### Data for TiNiSi2 (Pmn2_1): surface energy against thickness of a film with (100) faces

For TiNiSi2 (Pmn2_1), the thickness of a film with (100) faces is to be found at which the surface energy equals 1.754 J/m² to within 0.005 J/m². The question is answered by calculations with LDA, using CP2K 2026.2. No settings other than 3.8, 5.7, 7.6 and 9.5 Å were considered in the calculations.

A first run is made at 7.6 Å. It gives 1.781 J/m².

The value is too high. Since one run does not show which way to go, a second run is made at 5.7 Å. It gives 1.837 J/m².

The last step moved away from the target. A run at 9.5 Å, on the other side, gives 1.755 J/m².

The deviation from the target is within the tolerance. The search was therefore closed.

All runs described above are listed in the table below, in the order in which they were carried out.

```
thickness (Å)  surface energy (J/m²)
7.6                            1.781
5.7                            1.837
9.5                            1.755
```